## A screen of crystals that contain zinc for a given band gap

The question here is which of the 16 crystals that contain zinc comes to a band gap of 2.259 eV, to within 0.090 eV. Calculations are done one candidate at a time, with PBE0 in PySCF 2.15.1. Structures were taken as relaxed with PBEsol prior to the calculations reported here. Known values of mean atomic mass for all candidates:

\begin{tabular}{lrr}
\hline
candidate & structure & mean atomic mass (u) \\
\hline
ZnSe & wurtzite & 72.18 \\
ZnSiN2 & P3m1 & 30.37 \\
Zn3CdS4 & Pm & 54.60 \\
ZnCdTe2 & P3m1 & 108.25 \\
ZnSnSb2 & I-42d & 106.90 \\
ZnSnAsP & I2\_12\_12\_1 & 72.50 \\
ZnCdSe2 & P-4m2 & 83.93 \\
Zn4SeS3 & Pm & 54.58 \\
ZnCdTeSe & P3m1 & 96.09 \\
LiZnP & half-Heusler & 34.43 \\
Zn3TeS2 & P3m1 & 64.64 \\
Zn4TeSe3 & Pmm2 & 78.25 \\
ZnTe & zinc blende & 96.49 \\
Zn2CdHgSe4 & P3m1 & 94.96 \\
ZnCdSn2Sb4 & I-4 & 112.78 \\
CaZn2As2 & P-3m1 & 64.14 \\
\hline
\end{tabular}

For crystals that contain zinc, earlier results link a higher mean atomic mass to a smaller band gap in most cases, so candidates were chosen with this in mind.

LiZnP is calculated first and gives 2.639 eV. Too high. Moving to a higher mean atomic mass, the search takes Zn4SeS3, at 54.58 u, which returns 3.523 eV. Against expectation, Zn4SeS3 took the result away from the target. Clearly more than mean atomic mass is involved. The search proceeds with the remaining candidates. As the result exceeds the target, the next candidate has a higher mean atomic mass. Zn2CdHgSe4 (94.96 u) yields 1.540 eV. On a linear estimate the target corresponds to a mean atomic mass of about 80.32 u. Among those left, Zn4TeSe3 lies closest with 78.25 u. Its result is 2.418 eV. Draw a straight line through the last two results. It reaches the target near a mean atomic mass of 81.28 u. The closest remaining candidate is ZnCdSe2 (83.93 u), and it gives 2.308 eV. This crystal is therefore the one sought, and the search ends here.